### Which biaxial strain in the (0001) plane brings ZnSnS2 (R3m) to the desired volume per atom

At which biaxial strain in the (0001) plane does the volume per atom of ZnSnS2 (R3m) reach 25.493 Å³, within 0.080 Å³? To answer this I ran calculations with rev-vdW-DF2 in Quantum ESPRESSO. As it stands, we can compute results at -2.4, -1.2, 0, +1.2 and +2.4 % and at no other settings.

At +1.2 %, the first calculation gave 25.113 Å³. It is known that stretching a crystal usually gives it more volume. As the value was too low, the next run used +2.4 %, and the result was 25.475 Å³. With this result the target is met within the tolerance, after two runs.